For Hf4BC3 (Pm-3m), we look for the strain along [111] under uniaxial stress that brings the volume per atom to 12.722 Å³, allowing a deviation of 0.008 Å³, and we do so by running PBEsol calculations in Quantum ESPRESSO. The only settings at which we can run the calculation are 0, +0.8, +1.6 and +2.4 %.

Starting at 0 %, we obtain 12.562 Å³. To correct a value that is too low, we use the fact that stretching a crystal usually gives it more volume. It points to +1.6 % as the next setting, for which we find 12.668 Å³. A straight line through the last two runs reaches the target at about +2.42 %. The nearest available setting is +2.4 %, which gives 12.723 Å³. That falls within the tolerance, so no further runs are needed, and the search is complete after three runs.